The question is this. Which of 10 crystals that contain oxygen has a density of 4.897 g/cm³, within 0.080 g/cm³? The density is calculated for one candidate at a time, with PBE in VASP. The mean atomic mass requires no new calculation. The table shows it for every candidate.

| candidate | mean atomic mass (u) |
|---|---|
| LiMnO2 (Pmmn) | 23.47 |
| Ba2CrNiO6 (P4/mmm) | 48.13 |
| CaCdSn2O6 (R3) | 48.59 |
| CrW3O12 (Pmm2) | 49.72 |
| TiNbO4 (Cmmm) | 34.13 |
| Ba7CaZr8O24 (Pm-3m) | 52.88 |
| Ca2ScTaO6 (Pmm2) | 40.21 |
| TaFeO4 (C2/m) | 50.13 |
| Ca2NbRuO6 (P4/mmm) | 37.01 |
| CaCdC2O6 (R-3) | 27.25 |

Earlier results for crystals that contain oxygen show a pattern. Those with a higher mean atomic mass mostly have a higher density. This guides the choice of candidates.

1. We begin with Ba7CaZr8O24. The result is 5.826 g/cm³.
2. This is too high. The next candidate should have a lower mean atomic mass. We take Ca2ScTaO6, with a mean atomic mass of 40.21 u. It gives 4.930 g/cm³.

This crystal meets the requirement, and the search ends.